Using the unnamed code at the PBE level, we searched for the pressure giving ZrB2 (P6/mmm) a density of 6.59 g/cm³, within 0.04 g/cm³. The settings open to us are limited to -2, -1, 0, 0.9, 2.1, 4.5, 9, 15, 22.5 and 30 GPa.

A first calculation at 0 GPa yields 6.07 g/cm³. The current value is too low. As pressure raises the density, 2.1 GPa is the sensible next step, and it gives 6.13 g/cm³. A straight line through the last two runs reaches the target at about 18.20 GPa. The nearest available setting is 15 GPa, which gives 6.43 g/cm³. The last two points, joined by a straight line, meet the target at about 21.88 GPa. We used 22.5 GPa, the nearest setting, which gives 6.59 g/cm³. Close enough to 6.59 g/cm³, so the search is complete.